# Matching a required density of states near the Fermi level among crystals of space group R-3m that contain oxygen

The search covers 9 crystals of space group R-3m that contain oxygen for a density of states near the Fermi level of 0.60 states/eV per atom ± 0.02 states/eV per atom. Each candidate is calculated separately with PBEsol in CP2K 2026.2. Structural relaxation was done separately, with r2SCAN, before these runs. Candidates and their mean atomic mass, known beforehand:

```
candidate  mean atomic mass (u)
NaFeO2                    27.71
ScAlSiO                   29.01
LiNiO2                    24.41
InAuO2                    85.95
NaTiO2                    25.71
ScAlGeO                   40.14
Sc2AsO                    45.21
NaNiO2                    28.42
HfVO4                     48.90
```

Earlier results for crystals of space group R-3m that contain oxygen show that those with a higher mean atomic mass mostly have a lower density of states near the Fermi level. This guides the choice of the next candidate. The first candidate is NaFeO2, with a density of states near the Fermi level of 0.26 states/eV per atom. The value is too low. LiNiO2, whose mean atomic mass is lower at 24.41 u, gives 0.59 states/eV per atom. With this result inside the tolerance, this crystal is the answer. The search ends.